To find a crystal with a density of 6.1 g/cm³, within 0.1 g/cm³, among 10 crystals of space group P312, the candidates are calculated successively with SevenNet-0 in SevenNet 0.13.0. Known values of the mean atomic mass for all candidates are collected in the table below.

```
candidate  mean atomic mass (u)
TiGeO4                       31
ScGaCu2O4                    38
SrMnTeO6                     41
SrMoSnO6                     44
PbSbAsO6                     56
Ta6CN2                      125
SrGeTeSe6                    85
ScAlCu2O4                    33
BaTaSbO6                     60
SrGeTeS6                     53
```

The choice is guided by a trend in earlier results for crystals of space group P312: those with a higher mean atomic mass mostly show a higher density. TiGeO4 is calculated first and gives 2.3 g/cm³. This result is too low, so a crystal with a higher mean atomic mass is taken next: BaTaSbO6, with a mean atomic mass of 60 u. It gives 6.1 g/cm³. With this value, the crystal meets the target of 6.1 g/cm³ and the search is complete after two runs.